### Search for the share of Te replaced by Se that gives Bi2Sb2Te3S3 (Cm) a target mean nearest-neighbour distance

At which share of Te replaced by Se does Bi2Sb2Te3S3 (Cm) have a mean nearest-neighbour distance of 2.7234 Å? A deviation of up to 0.0040 Å is accepted. The search uses PBE+D3(BJ) calculations run in VASP 6.6.1. Calculations can be performed at 0, 33.3, 66.7 and 100 % and at no other setting.

Run 1: 33.3 %. Result: 2.7060 Å. This value is too low. One run does not show which way to go. A second run is therefore made at 100 %. It gives 2.6398 Å. The direction was wrong. A run at 0 % follows on the other side and gives 2.7252 Å. This lies within the tolerance. The search ends after three runs. An exact 2.7234 Å would follow at roughly 3.1 %, by interpolation between runs.